Using r2SCAN in GPAW 26.7.0, we calculate the minimum direct gap of 12 crystals that contain silicon one by one until we find a minimum direct gap of 1.566 eV within 0.200 eV. Previous calculations have already given the volume per atom of all candidates, summarised below.

```
candidate      structure  volume per atom (Å³)
Si3Ge2Sn            Imm2                  23.2
TiSiO4             F-43m                  20.7
ZnSiAs2            I-42d                  21.5
VIrSi       half-Heusler                  15.6
HfPdSi      half-Heusler                  18.4
Zr2Si2SO7             Cm                  12.4
SiGe2SnO8            P-1                   9.6
Zn2SiSnAs4           I-4                  23.3
Mg2TiSiO6             Cm                  10.9
SiO2              P6_222                  13.9
Si5Ge6Pb              Cm                  22.8
SiGe9               Imm2                  22.6
```

For crystals that contain silicon, earlier results suggest a simple rule: a larger volume per atom usually means a smaller minimum direct gap. We let this rule steer the search.

The first candidate is TiSiO4, and its minimum direct gap comes out as 4.791 eV. That is too high, so the next candidate has a larger volume per atom: Zn2SiSnAs4, with 23.3 Å³. It gives 0.996 eV. Drawing a straight line through the last two results, we expect the target at a volume per atom of roughly 22.9 Å³. We take Si5Ge6Pb (22.8 Å³) and obtain 0.224 eV. The result for Si5Ge6Pb moved away from the target, against the rule of thumb. So the volume per atom is not all that counts, and we continue the search. With the value too low, the next choice is ZnSiAs2, which has a smaller volume per atom of 21.5 Å³ and gives 1.427 eV. This is the crystal that meets the target of 1.566 eV, so the search is complete.